# Looking for the right volume per atom among crystals of three elements

Out of 11 crystals of three elements, which one has a volume per atom of 17.0 Å³, within 0.4 Å³? We calculate volume per atom one candidate at a time with r2SCAN in VASP.

We already have the mean atomic mass for every candidate, listed below.

| candidate | structure | mean atomic mass (u) |
|---|---|---|
| Li6SeS2 | I4/mmm | 20.5 |
| Al4CuPt | I422 | 61.1 |
| Na3BS3 | C2/c | 25.1 |
| AlBN2 | Pmn2_1 | 16.5 |
| Co3PtSi4 | R3 | 60.5 |
| AgSbO3 | R-3 | 55.5 |
| Au4BrN | I-4m2 | 147.0 |
| LiMoC2 | R-3m | 31.7 |
| Zn2TeSe | Pm | 84.3 |
| Fe2CoGe | F-43m | 60.8 |
| Ti3Mo2N5 | I4/mmm | 40.6 |

Looking at earlier results for crystals of three elements, we see that a higher mean atomic mass usually comes with a larger volume per atom. That tells us where to look. We start with Fe2CoGe, and its volume per atom comes out at 11.5 Å³. This is too low. A crystal with a higher mean atomic mass is next. This is Zn2TeSe, with a mean atomic mass of 84.3 u. It gives 25.5 Å³. A straight line through the last two results puts the target at a mean atomic mass of about 70.0 u. The closest remaining candidate is Al4CuPt, at 61.1 u, and it gives 15.2 Å³. If you put the results so far next to the rule that guided the search, the window for mean atomic mass is 61.1 u to 84.3 u. That's where the crystal we're after should be. The trouble is that none of the remaining candidates lands there. Our nearest result is for Al4CuPt: 15.2 Å³.